## Selecting among crystals of space group P-3m1 that contain arsenic by band gap

Among 9 crystals of space group P-3m1 that contain arsenic, we searched for one with a band gap of 1.940 eV, within 0.040 eV, calculating the band gap with G0W0@PBE in VASP 6.6.1 for one candidate at a time. The calculations were carried out on structures relaxed with PBEsol. The following table contains the mean atomic mass of all candidates, which was known in advance.

```
candidate  mean atomic mass (u)
Mg3As2                     44.6
BaMg2As2                   67.2
SrMg2As2                   57.2
CaMg2As2                   47.7
SrZn2As2                   73.6
CaCd2As2                   82.9
CaBe2As2                   41.6
SrCd2As2                   92.5
CaZn2As2                   64.1
```

For crystals of space group P-3m1 that contain arsenic, earlier results indicated that the band gap was mostly smaller when the mean atomic mass was higher. The choice of candidates followed this trend.

The first candidate was SrCd2As2, with a calculated band gap of 0.727 eV. To raise the result, we selected CaMg2As2, whose mean atomic mass of 47.7 u was lower, and obtained 2.011 eV. As the result was too high, SrMg2As2 followed, with a higher mean atomic mass of 57.2 u. It gave 1.937 eV. The result met the target of 1.940 eV within the tolerance, and this crystal was taken as the one sought.